# Adjusting share of Ga replaced by B to reach a target volume per atom for GaAs (zinc blende)

Search over share of Ga replaced by B for GaAs (zinc blende): the volume per atom should come to 18.741 Å³ within 0.500 Å³. Calculations: PET-OMat-S, UPET 0.3.1. Runs are limited to 0, 25, 50, 75 and 100 %.

At 25 % the calculation gives 20.994 Å³. This is too high, but one point gives no direction. Trying 50 %, which gives 18.512 Å³. Within tolerance at 50 % (18.512 Å³). Total: two runs.